We seek the biaxial strain in the (0001) plane at which the density of TiO (P-62m) comes to 5.37 g/cm³, within 0.01 g/cm³. Each run is a calculation with GFN1-xTB in tblite. The settings open to calculation are -1.5, -0.75, 0, +0.75 and +1.5 %.

The first run, at 0 %, gives 5.26 g/cm³. The value so far is too low. It is known that stretching a crystal usually lowers its density. The next setting is therefore -0.75 %, on the side this points to. It gives 5.31 g/cm³.

The last two runs define a straight line. It meets the target at roughly -1.65 %, so the next run is at -1.5 %. The value is 5.37 g/cm³. This lies within the tolerance. The search ends here.